Crystals that contain tantalum: screening for a target density

Which of 12 crystals that contain tantalum has a density of 7.24 g/cm³, within 0.20 g/cm³? We calculate the density one candidate at a time with AM05 in VASP 6.6.1.

The table below lists the mean atomic mass of each candidate, which is already known.

| candidate | mean atomic mass (u) |
|---|---|
| Ta3Co3Si2Ge (P-6) | 94.27 |
| ScTaPb2O6 (Fm-3m) | 73.63 |
| TaV3C4 (Pm-3m) | 47.73 |
| TiTaO4 (P-42_1m) | 48.80 |
| Ta2MoO8 (Cmm2) | 53.26 |
| HfTa2NbGa2Co6 (P3m1) | 93.86 |
| Ta3W5 (Pmmm) | 182.76 |
| Sr2TaGaO6 (Fm-3m) | 52.19 |
| Ti2TaGe6 (C222) | 79.16 |
| ScTaGe2O6 (Fm-3m) | 46.72 |
| YTaO4 (P-4m2) | 55.64 |
| TaAlCo2 (P4/mmm) | 81.45 |

Among crystals that contain tantalum, a higher mean atomic mass mostly goes with a higher density, according to earlier results. The search uses this to pick candidates. Our first calculation, for YTaO4, yields a density of 8.20 g/cm³. To bring the value down, we take ScTaGe2O6, a crystal with a lower mean atomic mass of 46.72 u. The result is 6.10 g/cm³. By linear estimate from the last two results, the target lies near a mean atomic mass of 51.56 u. The closest remaining candidate, Sr2TaGaO6 at 52.19 u, gives 7.04 g/cm³. This crystal meets the criterion, and the search closes.